TaAlN2O (C2/m): biaxial strain in the (001) plane required for a target volume per atom

At which biaxial strain in the (001) plane does the volume per atom of TaAlN2O (C2/m) come to 12.19 Å³, within 0.02 Å³? This is determined with SevenNet-l3i5 in SevenNet 0.13.0. Computations were restricted to 0, +0.8, +1.6 and +2.4 %.

A first run at +2.4 % gives 12.50 Å³.
The value so far is too high. Since stretching a crystal usually gives it more volume, the next setting is +0.8 %, which gives 12.19 Å³.
The result matches the target of 12.19 Å³ within tolerance, and no further runs are needed.